At which biaxial strain in the (0001) plane does the in-plane stress of Ga5SbAs2P2 (R3m) come to 3.08 GPa, within 0.30 GPa? This was determined from PET-OMAD-S calculations in UPET. Within this study, runs can be made at -3, -1.5, +1.5 and +3 % and at no other setting.

The first run, at +3 %, gives 3.72 GPa.

At this stage the result was too high. It is known that more stretching needs more tensile stress, so +1.5 % was chosen next, giving 2.00 GPa.

Neither +1.5 % nor +3 %, which are neighbouring settings, gives a result within the tolerance, although the target of 3.08 GPa lies between their values. The closest result is that of +3 %, namely 3.72 GPa. A linear estimate between the two points gives about +2.4 %.